For Ti3SiC2 (P6_3/mmc), the strain normal to the plane depends on the biaxial strain in the (0001) plane. Runs with CHGNet 0.3.0 in the chgnet package are used to find where it equals −1.4 %, within 0.2 %. The available runs are limited to -1.6, -0.8, +0.8 and +1.6 %.

The first run, at −0.8 %, gives 0.9 %.

At this stage the value is too high. Because a crystal that is stretched in a plane usually gets thinner across it, the search moves to +1.6 %. The result is −1.4 %.

With this result the target is met within the tolerance. In total the search took two runs.